A step-by-step screen of crystals of space group R32 for a wanted band gap

In this example we have 12 crystals of space group R32 and want to find one whose band gap is 2.4 eV, within 0.2 eV. The band gap is calculated for one candidate at a time, using LDA in FLEUR. Before these calculations, the crystal structures had already been relaxed with a different method, PBEsol. The table below gives the mean atomic mass of each candidate, a value we already know before the search begins.

| candidate | mean atomic mass (u) |
|---|---|
| ScAlO3 | 24.0 |
| Co5Pd | 66.8 |
| Y2SnPbO6 | 60.0 |
| GaInO3 | 46.5 |
| MgSnO3 | 38.2 |
| PtRh5B6 | 64.5 |
| AlInO3 | 38.0 |
| LaLuAl2O6 | 46.4 |
| BaZr3O6 | 50.7 |
| Zr3Mo3Si2 | 77.2 |
| AlGaO3 | 28.9 |
| BaAl2SnO6 | 40.6 |

We can let earlier results guide the search. Among crystals of space group R32, those with a higher mean atomic mass have mostly shown a smaller band gap. Our first choice is Zr3Mo3Si2. Its band gap turns out to be 0.0 eV. The result is too low. Following our rule, we turn to BaZr3O6, which has a lower mean atomic mass of 50.7 u, and obtain 0.0 eV. This is too low, so we next try a crystal with a lower mean atomic mass: AlGaO3, whose mean atomic mass is 28.9 u. It gives 4.0 eV. Estimate by straight line: mean atomic mass ≈ 37.6 u. Next AlInO3 (38.0 u): 2.5 eV. With this result we have found the crystal we were after, and no further calculations are needed. In total, the search for 2.4 eV took four runs.